### Finding a crystal with a wanted lattice parameter a among crystals of space group P4mm that contain sulfur

The question here is which of 9 crystals of space group P4mm that contain sulfur has a lattice parameter a of 4.26 Å, within 0.03 Å. The lattice parameter a is calculated one candidate at a time with PBEsol in the unnamed plane-wave code. The following table gives the mean atomic mass of all candidates, which is known beforehand.

```
candidate    mean atomic mass (u)
Mg2ZnHgS4                   55.35
BaSrCu2S2F2                 56.77
Pb4TeSe2S                  143.30
Sr2Au2SeSF2                 89.78
Pb2SeS                     131.36
Sr2Cu2SeSF2                 56.42
Sr2Li2SeSF2                 42.27
Mg2ZnGeS4                   39.36
W2SO5                       59.97
```

For crystals of space group P4mm that contain sulfur, previous calculations suggest that a higher mean atomic mass usually goes together with a larger lattice parameter a. The search made use of this trend.

The first calculation is for BaSrCu2S2F2 and gives 3.97 Å.

The result lies below the target, so Sr2Au2SeSF2 is tried next, as its mean atomic mass is higher (89.78 u). It gives 4.08 Å.

This is too low, so the next candidate has a higher mean atomic mass: Pb2SeS, with 131.36 u. It gives 4.25 Å.

The result is within the tolerance, which means this crystal is the answer, found after three runs.